Among 12 crystals that contain tellurium, I am looking for one with a volume per atom of 12.02 Å³, within 0.80 Å³. I calculate the volume per atom one candidate at a time with CHGNet 0.3.0 in the chgnet package.

Here is the mean atomic mass of every candidate, known in advance.

```
candidate          mean atomic mass (u)
AlCuTe2 (I-42d)                      86
Cu3TeS3Cl (R3m)                      56
MgPb2TeO6 (Fm-3m)                    66
Cd2TeSe (P4/mmm)                    108
Sr3FeTeO7 (I4mm)                     47
MoTeO6 (P4/mmm)                      40
RbSmTe2 (R-3m)                      123
CdHgTeS (P3m1)                      118
Hg5TeSeS3 (R3m)                     131
Zn3CdTe4 (P3m1)                     102
MgZnTe2O8 (P2)                       39
ZnCdTe2 (P3m1)                      108
```

Among crystals that contain tellurium, earlier results show that a higher mean atomic mass mostly goes with a larger volume per atom. I let this guide which candidate to try.

The first calculation, for Zn3CdTe4, gives 31.04 Å³.

Above target, so the next candidate is MgZnTe2O8, with a lower mean atomic mass of 39 u. It gives 11.52 Å³.

This is the crystal I was looking for, so the search ends after two runs.